At what biaxial strain in the (001) plane does the in-plane stress of ZrHf2RuN4 (Pmmm) reach 8.37 GPa within 0.80 GPa? Runs with r2SCAN in VASP settle this. Calculations are available only at -1.6, -0.8, +0.8 and +1.6 %, so the answer must be chosen from these settings.

In the first run, at −0.8 %, the value obtained is −4.32 GPa. Because more stretching needs more tensile stress, a value that is too low calls for a move to +0.8 %. That setting gives 4.06 GPa. The last two points, joined by a straight line, meet the target at roughly +1.62 %. The closest available setting is +1.6 %, with a result of 7.92 GPa. The result is within the tolerance, which ends the search after three runs.